## Finding the share of W replaced by Fe that gives W (bcc) its target net spin moment per atom

At which share of W replaced by Fe does the net spin moment per atom of W (bcc) come to 2.375 μB, within 0.090 μB? We answer this with SCAN runs in GPAW. We take structures that were relaxed beforehand with PBEsol, not with the method of these calculations. The only settings we can calculate are 25, 50, 75 and 100 %.

At 50 % the calculation returns 0.963 μB. Too low so far, and the direction is unclear from a single run. We add a run at 75 %: 1.506 μB. We continue in the same direction, to 100 %, since the last step falls short. Result: 2.316 μB. The value is close enough to 2.375 μB, so the search closes after three runs.